**Finding the share of Ta replaced by Nb that gives LiTa2InN4 (I-4m2) a chosen density**

At what share of Ta replaced by Nb does the density of LiTa2InN4 (I-4m2) come to 7.868 g/cm³, give or take 0.200 g/cm³? This search answers the question with PBEsol calculations run in Quantum ESPRESSO. Runs are available at 0, 25, 50, 75 and 100 % and at no other settings.

The search opens with a run at 0 %, which gives 10.661 g/cm³. With the first run at a limit of the range and its value too high, the remaining choices all lie on one side. The run at 50 % yields 8.890 g/cm³. The linear estimate from the last two runs is about 79 %. The nearest setting we can use is 75 %, and it gives 7.996 g/cm³. With this result inside the tolerance, we stop after three runs.